Among 11 crystals that contain tantalum, we looked for a c-axis phonon-limited resistivity at 300 K of 30.27 μΩ cm to within 2.00 μΩ cm, calculating one candidate at a time with r2SCAN in the unnamed plane-wave code.

Each candidate's Drude plasma energy had been calculated earlier. These values are given below.

| candidate | Drude plasma energy (eV) |
|---|---|
| TaP (NiAs type) | 3.5 |
| TaNb2WC2 (P3m1) | 4.5 |
| HfTaVN3 (P-6) | 3.2 |
| Ta2AlC (R3m) | 5.1 |
| Ta2RuW (P4/mmm) | 4.1 |
| ZrTaN (P4/nmm) | 5.3 |
| TaAl3Ru2 (P4mm) | 2.9 |
| TaW2Mo (P4/mmm) | 6.8 |
| ZrTa2C3 (P-3m1) | 6.3 |
| TaWMo (I4mm) | 6.8 |
| TaB2 (I4_1/amd) | 8.9 |

For crystals that contain tantalum, earlier results indicated that the c-axis phonon-limited resistivity at 300 K is mostly lower where the Drude plasma energy is higher. The choice was guided by this.

First calculated was TaB2, with a c-axis phonon-limited resistivity at 300 K of 9.77 μΩ cm. Too low. The next candidate, TaW2Mo, had a lower Drude plasma energy of 6.8 eV and came out at 4.17 μΩ cm. TaW2Mo did not follow the rule of thumb: its result lay further from the target. The Drude plasma energy was not all that mattered, so we kept going. Since the result was too low, we chose ZrTaN, with a lower Drude plasma energy (5.3 eV). Its result was 29.05 μΩ cm. So this was the crystal in question, found after three runs.